To find the strain along [110] under uniaxial stress at which the minimum direct gap of ZnAl4CdO8 (F-43m) is 3.02 eV, within 0.01 eV, I ran a series of calculations with LDA in SIESTA. Before these calculations, the structures were relaxed with PBE. I should add that I can only run the calculations at 0, +1.5, +3 and +4.5 % and at nothing in between.

At 0 %, the first calculation came out at 3.10 eV. Since the starting run sat at the extreme end of the range and its result was already too high, the search could only move the other way. I tried +3 % next and got 2.93 eV. The last two runs, joined by a straight line, point to about +1.4 %. I ran the nearest setting available, +1.5 %, which came out at 3.02 eV. Since this lies within the tolerance, the search was complete after three runs.